Which share of Se replaced by Te gives ZnSe (zinc blende) an entropy at 298 K of 38.87 J/(K·mol of atoms), within 0.20 J/(K·mol of atoms)? Each run is a PET-OMAD-S calculation in UPET. Only the settings 0, 25, 50, 75 and 100 % are open for runs.

Initial setting 75 % gives 40.05 J/(K·mol of atoms). This is too high, but one point gives no direction. Trying 100 %, which gives 40.79 J/(K·mol of atoms). A straight line through the last two runs reaches the target at about 35 %. Nearest available setting: 25 %, giving 37.69 J/(K·mol of atoms). The last two points put the target near 54 % on a straight line. Run at 50 %, the nearest available, gives 38.97 J/(K·mol of atoms). That lies close enough to the target of 38.87 J/(K·mol of atoms), and the search stops here after four runs.